The aim here is to identify, among 11 crystals that contain antimony, a crystal whose estimated Vickers hardness equals 3.82 GPa within 0.07 GPa. Candidates are calculated one after another with PET-OMat-S+D3(BJ) in UPET. Previous calculations supply the following values of the bulk modulus for the candidates.

```
candidate	structure	bulk modulus (GPa)
Al5Ga3Sb7As	P1	54
AlGa5Sb6	Cm	49
Al2GaSbAs2	P3m1	62
Ga2B2Sb2AsP	Pm	80
AlGa2Sb2As	Imm2	56
Al2Ga4Sb3As3	P3m1	59
Al3InSbAsP2	Pm	67
AlGa4InSb6	R3	48
Al3Ga2InSb6	C2	51
InSb	wurtzite	38
AlIn3Sb3P	R3m	49
```

Among crystals that contain antimony, a higher bulk modulus has in earlier results mostly gone together with a higher estimated Vickers hardness. The search draws on this tendency.

Ga2B2Sb2AsP is calculated first and gives 6.37 GPa.

To lower the result, the search moves to a lower bulk modulus, selecting Al3Ga2InSb6 (51 GPa). The value obtained is 3.98 GPa.

This result is too high, so a crystal with a lower bulk modulus is taken next: AlGa5Sb6, with a bulk modulus of 49 GPa. It gives 4.54 GPa.

Contrary to the rule of thumb, the calculation for AlGa5Sb6 moves the result away from the target, so factors other than the bulk modulus must play a part. The search continues. Being too high, this value points to a crystal with a lower bulk modulus. InSb, with 38 GPa, is calculated next and gives 2.52 GPa.

Drawing a straight line through the two most recent results, the target corresponds to a bulk modulus of approximately 45 GPa. The closest remaining candidate is AlGa4InSb6, at 48 GPa, which gives 3.82 GPa.

This crystal is therefore the one sought, and the search ends.